Using PBE in Quantum ESPRESSO 7.5, we search for the biaxial strain in the (0001) plane at which the minimum optical phonon frequency of SiO2 (P3_221) equals 95.2 cm⁻¹ within 1.0 cm⁻¹. The available settings are limited to -2, -1, 0, +1 and +2 %.

Starting at +1 % gives 104.5 cm⁻¹. The value is too high. With one run the direction is unknown, so we try +2 %, which gives 94.6 cm⁻¹. That lies within tolerance of the target of 95.2 cm⁻¹. The search ends after two runs. By interpolation, the value would be exactly 95.2 cm⁻¹ at about +1.94 %.